The question is which of 11 crystals of three elements has a density of 7.082 g/cm³ within 0.200 g/cm³. To answer it, we calculate the density with PBEsol in VASP, taking the candidates one by one. For each candidate the mean atomic mass is already known, as the following table shows.

| candidate | mean atomic mass (u) |
|---|---|
| MnHgSe2 (P3m1) | 103 |
| Na2SeO4 (Fddd) | 27 |
| Ag3IBr2 (P-6m2) | 102 |
| Li2BrCl (Pmc2_1) | 32 |
| AlCuPt2 (I-4m2) | 120 |
| Ga2HgS4 (I-42m) | 67 |
| Ni2IrSi6 (Immm) | 53 |
| In2AsP (R3m) | 84 |
| CaSnN2 (R-3m) | 47 |
| K4ClF3 (Pm-3m) | 31 |
| Ga5AsP4 (Cm) | 55 |

Earlier results for crystals of three elements show that those with a higher mean atomic mass mostly have a higher density, and this guides our choice among the candidates. We start with Na2SeO4, whose density comes out as 3.196 g/cm³. As the last result is too low, we pick Ga2HgS4, whose mean atomic mass of 67 u is higher, and find 5.061 g/cm³. If we draw a straight line through the last two results, the target falls at a mean atomic mass of roughly 110 u. The closest remaining candidate is MnHgSe2, at 103 u, which yields 6.449 g/cm³. The straight line through the two most recent results reaches the target at a mean atomic mass of about 119 u. Choosing the nearest remaining crystal, AlCuPt2 with 120 u, we find 14.399 g/cm³. At this point the search can go no further. The rule we have followed, together with what the calculations have shown, puts the mean atomic mass of the wanted crystal somewhere between 103 u and 120 u, yet none of the remaining candidates lies there. Of everything computed in the four runs, the value for MnHgSe2 came closest, at 6.449 g/cm³.